**Target minimum direct gap for PbTiO3 (P4mm): search over biaxial strain in the (110) plane**

At which biaxial strain in the (110) plane does the minimum direct gap of PbTiO3 (P4mm) reach 2.90 eV, within 0.01 eV? Calculations with PBE in Quantum ESPRESSO answer this. Runs are possible only at -3.6, -2.4, -1.2 and 0 %.

The first run, at −3.6 %, gives 2.78 eV. The value from the first run, made at an end of the range, is too low. The settings left all lie on one side. The next run uses −1.2 % and yields 2.88 eV. The last step went the right way but not far enough, so the next run is at 0 %, further on. It gives 2.90 eV. This is within the tolerance, so the search ends.